The volume per atom of SiGe (CsCl type) as a function of the pressure

The question here is at which pressure the volume per atom of SiGe (CsCl type) comes to 16.83 Å³, to within 0.08 Å³. Calculations with PBEsol in the unnamed plane-wave code are used to find it. Only the following settings can be computed: -2, -1, 0, 0.3, 0.7, 1.5, 3, 5, 7.5 and 10 GPa.

A first run at 0 GPa gives a value of 16.39 Å³.

The result is too low. Physics helps with the next choice here: pressure lowers the volume per atom. Following this, we move to -1 GPa, which gives 16.58 Å³.

Fitting a straight line to the last two points, we expect the target at roughly -2.32 GPa. The closest available choice, -2 GPa, yields 16.79 Å³.

This value is close enough to the target, so the search is finished.